### Finding the biaxial strain in the (010) plane that gives Co3Si2Ge (Cmmm) the wanted net spin moment per atom

This page tracks a search: what biaxial strain in the (010) plane brings the net spin moment per atom of Co3Si2Ge (Cmmm) to 0.249 μB, to within 0.006 μB? The calculations use vdW-DF in SIESTA 5.4.2. We take the structures from an earlier relaxation with PBEsol. We pick the answer from -2, -1, 0, +1 and +2 %, because those are the only settings we can run.

Our first run uses -2 % and returns 0.183 μB. Our first run sits at an extreme setting, and its value comes out too low. Only settings on one side remain, so we try 0 % next, which gives 0.267 μB. The target lies between the results at -2 % and 0 %, so we try -1 %, which lies between them. It gives 0.236 μB. Between -1 % and 0 % there is no further setting to try, and neither result falls within the tolerance of the target. The best we have is -1 %, which gives 0.236 μB. Interpolating linearly, 0.249 μB would lie at about -0.6 %.